Finding the pressure that gives VMoN2 (P4/mmm) a chosen lattice parameter c

The lattice parameter c of VMoN2 (P4/mmm) is to be brought to 4.151 Å, within 0.002 Å, by varying the pressure. Each run is a PBEsol calculation in Quantum ESPRESSO 7.5. The accessible settings are limited to 0, 3, 6 and 9 GPa.

First run: 0 GPa, giving 4.189 Å.

So far the value is too high, and pressure usually shortens the lattice parameters. Hence the next run uses 3 GPa. Result: 4.176 Å.

The last two runs give a linear estimate of about 8.8 GPa. At 9 GPa, the nearest available setting, the result is 4.151 Å.

The target 4.151 Å is met within the tolerance, and the search ends.

The runs above, listed in the order in which they were carried out:

\begin{tabular}{lr}
\hline
pressure (GPa) & c (Å) \\
\hline
0 & 4.189 \\
3 & 4.176 \\
9 & 4.151 \\
\hline
\end{tabular}